Out of 9 crystals that contain aluminium, which one has an elastic constant C11 of 233 GPa, within 8 GPa? We calculate elastic constant C11 one candidate at a time with SevenNet-0 in SevenNet. Let's start from what we have: the formation energy of every candidate, known from earlier calculations.

| candidate | structure | formation energy (eV/atom) |
|---|---|---|
| AlFeNi6 | P4/mmm | −0.23 |
| Sc2AlBiO6 | P-6m2 | −2.58 |
| AlW2N3 | P-6m2 | −0.43 |
| ScAl2GaSb4 | P4/mmm | −0.24 |
| Al2GaBAs4 | P3m1 | −0.19 |
| YScAlN3 | P3m1 | −1.50 |
| Al2TeC | R3m | −0.01 |
| AlBPN | P3m1 | −0.68 |
| AlCoNi | half-Heusler | −0.01 |

So to pick the next candidate, we lean on what earlier results show for crystals that contain aluminium: those with a higher formation energy mostly have a lower elastic constant C11.

1. We begin with AlFeNi6 and get an elastic constant C11 of 283 GPa.
2. Too high. Next is Al2TeC, whose formation energy is higher at −0.01 eV/atom, and it gives 99 GPa.
3. The linear estimate from the last two results says formation energy should be about −0.17 eV/atom. We take Al2GaBAs4, with −0.19 eV/atom, the closest left, and get 100 GPa.

So here's where we ended up after three runs. Going by the results and the rule we searched with, the crystal we want should have a formation energy between −0.23 eV/atom and −0.19 eV/atom. None of the candidates we haven't tried falls in that window, though. The closest we got was AlFeNi6, at 283 GPa.